Target: a density of 4.6 g/cm³, within 0.1 g/cm³. Candidates: 11 crystals of space group Pm that contain oxygen. Method: r2SCAN in VASP, one candidate per run. The known mean atomic masses of the candidates are as follows.

| candidate | mean atomic mass (u) |
|---|---|
| Cs3RbAs4O8 | 57.0 |
| TaNb3O10 | 44.3 |
| Mg2Zn3Cd3O8 | 44.4 |
| Nb2VSbO10 | 37.0 |
| ZrSi2SnO8 | 32.8 |
| NaLiHf4Bi2O12 | 67.7 |
| TaNb2SbO10 | 46.3 |
| La3Y3Ta2O14 | 57.7 |
| MgZn3Cd4O8 | 49.9 |
| Mg3Zn5O8 | 33.0 |
| K2Y2S3O | 46.0 |

For crystals of space group Pm that contain oxygen, mean atomic mass and density mostly rise together in earlier results. A higher mean atomic mass therefore suggests a higher density. The first candidate is NaLiHf4Bi2O12. Its density comes out at 8.8 g/cm³. Too high, so a crystal with a lower mean atomic mass is tried: Mg3Zn5O8, at 33.0 u, which gives 4.6 g/cm³. This is the crystal sought. In total, two runs were made.